This part records a search among 12 crystals that contain antimony for an effective hole mass of 0.25 mₑ, within 0.02 mₑ. Each candidate was calculated on its own with r2SCAN in VASP. Before these calculations, the crystal structures were relaxed with PBEsol. Each candidate's band gap is known from earlier calculations and is given in the following table.

| candidate | band gap (eV) |
|---|---|
| Ca4SbPO (Cmcm) | 1.4 |
| Ga5SbAs4 (I-4m2) | 0.6 |
| Al2GaInSb4 (Cm) | 0.8 |
| Al3Sb2As (P3m1) | 0.8 |
| Al5Sb3AsP (R3m) | 0.7 |
| CsSb2Se4 (P-1) | 1.0 |
| BiSbTe2S (Pm) | 0.4 |
| Al12BiSb2As3P6 (P1) | 0.9 |
| NaLaMg4Sb4 (P2/m) | 0.8 |
| Al4Sb3P (Pmm2) | 0.9 |
| ScFeSb2O6 (R3m) | 1.8 |
| Al2GaSb2P (Cm) | 1.0 |

The choice of candidates follows earlier results for crystals that contain antimony: there, those whose band gap is larger mostly have an effective hole mass that is larger as well.

I started with Al3Sb2As, whose effective hole mass came out as 0.22 mₑ.

That is too low, so I moved to a crystal with a larger band gap: Al12BiSb2As3P6, at 0.9 eV. It gave 0.26 mₑ.

The value is close enough to 0.25 mₑ, so this crystal is the one I wanted, found after two runs.